We have been working through 10 crystals that contain nitrogen to find one with a longitudinal speed of sound of 6.5 km/s, within 0.2 km/s, by calculating the longitudinal speed of sound of each candidate in turn with PET-OMat-S in UPET.

The table below lists the volume per atom of the candidates, taken from calculations carried out earlier.

| candidate | structure | volume per atom (Å³) |
|---|---|---|
| ZnInSiN3 | Cc | 12.2 |
| AlGa4P4N | R3m | 18.7 |
| Zr2Hf2N3 | R3m | 13.6 |
| B2PN | R3m | 8.8 |
| Ti3MoN4 | Cmmm | 9.7 |
| GaIn2As2N | Cm | 22.4 |
| TaNbN2 | Pm | 11.7 |
| Nb3MoN4 | P-6m2 | 10.9 |
| SiGeSnN4 | Pm | 13.3 |
| Al2GaB2N5 | R3m | 9.0 |

Since earlier work on crystals that contain nitrogen found that a larger volume per atom usually accompanies a lower longitudinal speed of sound, the candidates were chosen with this in mind.

Our starting point was Ti3MoN4, for which the calculation gave 8.5 km/s. That was higher than wanted, so the search continued with Zr2Hf2N3, which has a larger volume per atom at 13.6 Å³. Its result was 5.6 km/s. A straight line through the last two results puts the target at a volume per atom of about 12.4 Å³. Of the remaining candidates, ZnInSiN3 comes nearest with 12.2 Å³, and it gave 6.9 km/s. Following a straight line through the previous two results, we looked for a volume per atom near 12.6 Å³. The best match left was SiGeSnN4, with 13.3 Å³, and it gave 6.6 km/s. This is the crystal that was sought, so the search ended here after four runs.